The task is to find, among 11 crystals of space group Cmmm, a crystal whose mean nearest-neighbour distance is 1.927 Å to within 0.020 Å. Each candidate is calculated separately using VASP 6.6.1 with BEEF-vdW. For every candidate I already have the mean atomic mass, given in this table.

| candidate | mean atomic mass (u) |
|---|---|
| IrW | 188 |
| Ta2O5 | 63 |
| KTaO3 | 54 |
| SrCo2O3 | 42 |
| VIr | 122 |
| RuSiO4 | 32 |
| RuWO4 | 58 |
| SrNi2O3 | 42 |
| SrCu2O3 | 44 |
| BaSrO4 | 48 |
| RuGeO4 | 40 |

For crystals of space group Cmmm, the mean nearest-neighbour distance is mostly larger where the mean atomic mass is higher, according to earlier results. This guided my choice. I started with SrCu2O3. Its mean nearest-neighbour distance comes out as 2.051 Å. Above target, so the next candidate is RuSiO4, with a lower mean atomic mass of 32 u. It gives 1.827 Å. Drawing a straight line through the two latest results suggests a mean atomic mass of roughly 37 u. The closest remaining crystal is RuGeO4, at 40 u, which yields 1.944 Å. With this result, I have found the crystal I was looking for, after three runs.